**Finding a crystal with a chosen maximum gap near the Fermi level among magnesium-doped crystals**

To find which of 8 magnesium-doped crystals has a maximum gap near the Fermi level of 1.6 eV within 0.1 eV, candidates are calculated one at a time with PBE+D3(BJ) in VASP. The candidates and their distance to the site's neighbours, as found in earlier calculations, are as follows.

```
candidate   crystal structure                      defect  mean distance to neighbours (Å)
BiSb3Te4S2                 Cm  Mg-doped, cell of 30 atoms                            2.563
SbSI                     Pnma  Mg-doped, cell of 24 atoms                            2.534
Sb2SeSI2               Pmn2_1  Mg-doped, cell of 24 atoms                            2.593
AlBN2                      Cm  Mg-doped, cell of 36 atoms                            2.012
Sb2Te2Se                  R3m  Mg-doped, cell of 35 atoms                            2.882
BiSCl                    Pnma  Mg-doped, cell of 24 atoms                            2.585
GaInSeS                 P-6m2  Mg-doped, cell of 32 atoms                            2.584
Na2O             antifluorite  Mg-doped, cell of 48 atoms                            2.085
```

Among magnesium-doped crystals, a larger distance to the site's neighbours has mostly gone with a smaller maximum gap near the Fermi level in earlier results, and the search uses this as a guide.

For the first candidate, Mg-doped Sb2Te2Se, the result is 0.2 eV. That is too low, so a crystal with a smaller distance to the site's neighbours comes next: Mg-doped SbSI, whose distance to the site's neighbours is 2.534 Å. It gives 1.6 eV. With this result the target is met, and the search among the crystals is complete.